## A target change in volume per atom among point defects in crystals that contain oxygen

The search covers 11 point defects in crystals that contain oxygen and seeks a change in volume per atom of 8.1 %, within 0.2 %. Each step is one CHGNet 0.3.0 calculation in the chgnet package.

Earlier calculations give the distance to the site's neighbours of each candidate:

<table>
<tr><th>candidate</th><th>crystal structure</th><th>defect</th><th>mean distance to neighbours (Å)</th></tr>
<tr><td>Li2TaSbO6</td><td>R3</td><td>Ti-doped, cell of 40 atoms</td><td>1.986</td></tr>
<tr><td>ScAl2InO6</td><td>R3</td><td>Zn-doped, cell of 40 atoms</td><td>2.133</td></tr>
<tr><td>K2Si2Pb2O7</td><td>P-3</td><td>P-doped, cell of 26 atoms</td><td>2.395</td></tr>
<tr><td>AlCuO2</td><td>P6_3/mmc</td><td>Se-doped, cell of 32 atoms</td><td>2.048</td></tr>
<tr><td>MgZnO2</td><td>P3m1</td><td>11.1% Ga</td><td>1.900</td></tr>
<tr><td>Ga2O3</td><td>C2/m</td><td>25% Hg</td><td>2.168</td></tr>
<tr><td>Na2TaNbO6</td><td>R3</td><td>Zr-doped, cell of 40 atoms</td><td>2.128</td></tr>
<tr><td>ThTi2O6</td><td>C2/c</td><td>12.5% In</td><td>2.155</td></tr>
<tr><td>NaTiO2</td><td>R3m</td><td>Co-doped, cell of 28 atoms</td><td>2.180</td></tr>
<tr><td>Na6S2ClO8F</td><td>Fm-3m</td><td>Sr-doped, cell of 36 atoms</td><td>2.489</td></tr>
<tr><td>LuTaO4</td><td>C2/c</td><td>W-doped, cell of 24 atoms</td><td>1.951</td></tr>
</table>

The choice uses a trend from earlier results for point defects in crystals that contain oxygen: where the distance to the site's neighbours is larger, the change in volume per atom is mostly larger. The first candidate is Se-doped AlCuO2. Its change in volume per atom comes out as 4.9 %. Since the value is too low, the next candidate has a larger distance to the site's neighbours: Ga2O3 with 25% Hg, with 2.168 Å. Result: 8.1 %. This matches the target of 8.1 %, so this crystal is the one sought. The search ends after two runs.